Which biaxial strain in the (100) plane gives ZrNb2N3 (Immm) a volume per atom of 11.268 Å³, within 0.030 Å³? Runs with PET-OMat-S in UPET 0.3.1 are used to find it. Runs are available only at -2.4, -1.2, 0, +1.2 and +2.4 %.

The search starts at 0 %. The result is 11.431 Å³. The last result was too high. The next setting was chosen on the side indicated by a known effect. That effect is that stretching a crystal usually gives it more volume. With -1.2 %, the value is 11.280 Å³. This value lies close enough to the target of 11.268 Å³. The search is complete.